The aim is to find the biaxial strain in the (001) plane at which W2MoO9 (Cmmm) has a volume per atom of 15.503 Å³ (tolerance 0.050 Å³). Calculations were run with PW91 in SIESTA 5.4.2. The available settings are limited to -1.6, -0.8, 0, +0.8 and +1.6 %.

At 0 %, the starting point, the result is 15.362 Å³. The current value is too low, and stretching a crystal usually gives it more volume. The search therefore continued with +0.8 %, which produced 15.597 Å³. The settings 0 % and +0.8 % are adjacent, and their results bracket 15.503 Å³. Neither is close enough, so no setting is accepted. The nearest result is 15.597 Å³, from +0.8 %, and a straight line between the two points crosses the target at about +0.48 %.